Which of 9 crystals of three elements has a Debye temperature of 367 K, within 10 K? We calculate the Debye temperature for one candidate at a time, with rSCAN in GPAW 26.7.0.

For each candidate, the mean nearest-neighbour distance comes from earlier calculations. They are listed here.

```
candidate	mean nearest-neighbour distance (Å)
Sr3PbO (Pm-3m)	2.80
TiNiGe (half-Heusler)	2.43
NaLi3I4 (Pm-3m)	3.08
LiZnP (half-Heusler)	2.47
NaLiS (half-Heusler)	2.68
TiPdGe (half-Heusler)	2.56
RbKTe (half-Heusler)	3.63
TiNiSn (half-Heusler)	2.55
LiZnAs (half-Heusler)	2.56
```

Among crystals of three elements, a larger mean nearest-neighbour distance mostly goes with a lower Debye temperature, according to earlier results. The search uses this to pick the next candidate.

RbKTe comes first. It gives 131 K. The result is below the target. We turn to a crystal with a smaller mean nearest-neighbour distance: NaLi3I4, at 3.08 Å. Its result is 190 K. That falls short. Next is TiPdGe, whose mean nearest-neighbour distance is smaller at 2.56 Å. The calculation yields 357 K. This is the crystal the search was looking for.